Which of 11 crystals that contain rhodium reaches a density of states near the Fermi level of 0.863 states/eV per atom, within 0.020 states/eV per atom? To answer this, I computed the density of states near the Fermi level of one candidate at a time with optB88-vdW in VASP. I list below the mean atomic mass of each candidate, which is known in advance.

| candidate | structure | mean atomic mass (u) |
|---|---|---|
| LiRh2As | Heusler | 71.9 |
| LiAl2Rh | Heusler | 41.0 |
| ZrRh | CsCl type | 97.1 |
| LaRhSn3 | I4mm | 119.6 |
| MnRh | CsCl type | 78.9 |
| Al3Rh | Cu3Au type | 46.0 |
| Ta3Rh | Cu3Au type | 161.4 |
| GaRh5P | P4/mmm | 87.9 |
| Cu2Rh | CdI2 type | 76.7 |
| RhRe | P4/mmm | 144.6 |
| Ta3Rh | Pm-3n | 161.4 |

For crystals that contain rhodium, previous results indicate that the density of states near the Fermi level is mostly higher when the mean atomic mass is higher. This guided my selection.

The first candidate was ZrRh, for which I obtained a density of states near the Fermi level of 0.961 states/eV per atom. The result lies above the target, which calls for a lower mean atomic mass. I took MnRh, at 78.9 u, and its calculation gave 0.849 states/eV per atom. This matches the target of 0.863 states/eV per atom within the tolerance, so the search ended here after two runs.